We have 9 crystals of four elements. We want one with a band gap of 0.32 eV, give or take 0.06 eV. Each candidate is calculated separately with PBE+D4 in VASP 6.6.1. All structures had been relaxed in advance. That relaxation used r2SCAN, a different method.

The mean atomic mass does not need to be calculated. The table below gives it for every candidate.

| candidate | structure | mean atomic mass (u) |
|---|---|---|
| AlCd2AgTe4 | Amm2 | 108.8 |
| AlGaAsP | Cm | 50.7 |
| AlCd2AgTe4 | Pmm2 | 108.8 |
| K2CaC2O6 | R-3m | 21.7 |
| AlGaSb4N6 | Cm | 55.6 |
| Zn5Hg2Te6Se | Imm2 | 112.3 |
| CdHgTeS | R3m | 118.2 |
| Mg5Hg2Te6Se | Imm2 | 97.7 |
| AlGaIn4N6 | Cm | 53.3 |

Earlier results for crystals of four elements show a trend. Those with a higher mean atomic mass mostly have a smaller band gap. We use this to guide our choice.

The search starts at Mg5Hg2Te6Se. There the band gap is 1.16 eV. The result is above what we want. We turn to CdHgTeS, which has a higher mean atomic mass of 118.2 u. Its calculation gives 0.00 eV. A linear estimate from the last two results places the target near a mean atomic mass of 112.5 u. The closest remaining candidate is Zn5Hg2Te6Se, at 112.3 u, giving 0.35 eV. Here we have found the crystal we were looking for. No more candidates need checking.